Task: determine the biaxial strain in the (001) plane for which the mean nearest-neighbour distance of Sr3NbGaO7 (I4mm) equals 2.079 Å to within 0.001 Å, using PBEsol calculations in VASP 6.6.1. Calculations can only be run at the following settings: -2, -1, 0, +1 and +2 %.

At +1 % the result is 2.089 Å. At present the value is too high. It is known that stretching a crystal usually moves its atoms apart, so the search moves to 0 %. This gives 2.086 Å. A straight line through the two latest results meets the target near −2.3 %, so the next run is at −2 %: 2.079 Å. The result agrees with the target of 2.079 Å within the tolerance, so no further runs are needed.